# Finding a crystal of the right effective hole mass among crystals that contain silicon

Using PBE in CP2K 2026.2, we calculate the effective hole mass of 11 crystals that contain silicon one at a time until one reaches 1.79 mₑ, within 0.06 mₑ. Before these calculations, the structures were relaxed with PBEsol, which is not the method used for the values themselves.

We begin from the minimum direct gaps obtained in earlier calculations, shown for each candidate in the table that follows.

\begin{tabular}{lr}
\hline
candidate & minimum direct gap (eV) \\
\hline
HfTi2SiO8 (Pmm2) & 2.06 \\
TiSiO4 (Pmn2\_1) & 1.64 \\
TiSi4C5 (R3m) & 1.46 \\
SiGe2SnO8 (Cmmm) & 1.77 \\
Si3Ge (Pmm2) & 0.63 \\
TaSi2BiO8 (I-4m2) & 1.70 \\
Si3GeO8 (Cmmm) & 3.73 \\
SiS2 (P6\_222) & 1.90 \\
Si5SnC6 (Pm) & 1.30 \\
ZrSiO4 (I4\_1/amd) & 4.98 \\
HfTiSi2O8 (I-4m2) & 2.71 \\
\hline
\end{tabular}

To decide which candidate to try, we rely on earlier results for crystals that contain silicon, in which those with a larger minimum direct gap mostly also have a larger effective hole mass. We start with TiSi4C5 and obtain an effective hole mass of 0.81 mₑ. That is too low, so the next candidate should have a larger minimum direct gap: HfTiSi2O8, with 2.71 eV, which gives 2.13 mₑ. Taking the last two results as points on a straight line places the target at a minimum direct gap near 2.39 eV. With 2.06 eV, HfTi2SiO8 is the nearest remaining candidate. It gives 1.92 mₑ. A straight line through the last two results puts the target at a minimum direct gap of about 1.66 eV. Of the candidates left, TiSiO4 comes nearest with 1.64 eV, and it gives 1.75 mₑ. We have therefore found the crystal in question and can stop here.